Using PET-MAD-S 1.6+D3(BJ) in UPET, we vary the biaxial strain in the (001) plane for GeSnO4 (Pnc2) until its in-plane stress comes to −6.1 GPa, within 1.0 GPa. The set of possible settings is limited to -3, -1.5, +1.5 and +3 %.

The search begins with a run at −3 %, which gives −12.5 GPa. Because more stretching needs more tensile stress, a value that is too low calls for −1.5 % next. This run gives −6.2 GPa. This is within the tolerance, so the search ends here.